### Finding the strain along [100] under uniaxial stress that gives Mg2ZnCdSe4 (Pm) the right mean nearest-neighbour distance

At what strain along [100] under uniaxial stress does Mg2ZnCdSe4 (Pm) arrive at a mean nearest-neighbour distance of 2.5735 Å, give or take 0.0008 Å? The search below answers this with revPBE calculations in SIESTA 5.4.2. Because runs can only be performed at -2, -1, 0, +1 and +2 %, the question comes down to choosing among these settings.

A first calculation at 0 % yields 2.5772 Å. So far the result is too high. Physics offers a guide here: stretching a crystal usually moves its atoms apart. Following that hint, the next run uses -2 % and yields 2.5693 Å. A straight line through the last two runs reaches the target at about -0.9 %. The nearest available setting is -1 %, which gives 2.5730 Å. That falls inside the tolerance, which brings the search to a close.